## Finding the biaxial strain in the (001) plane at which Cr3Rh (Pm-3n) reaches a given in-plane stress

At what biaxial strain in the (001) plane does the in-plane stress of Cr3Rh (Pm-3n) reach 3.25 GPa, to within 0.60 GPa? We answer this with calculations using HSE06 in the unnamed plane-wave code. Runs are available only at -1, -0.5, +0.5 and +1 %, and no intermediate settings may be used.

Starting at -1 %, we find -6.23 GPa.

So far the value is too low. Since more stretching needs more tensile stress, the next setting should lie on the side that corrects this, and we therefore try -0.5 %, which gives -3.05 GPa.

A straight line through the last two runs reaches the target at about +0.49 %. The nearest available setting is +0.5 %, and it gives 2.94 GPa.

This is within the tolerance of the target, so the search ends here.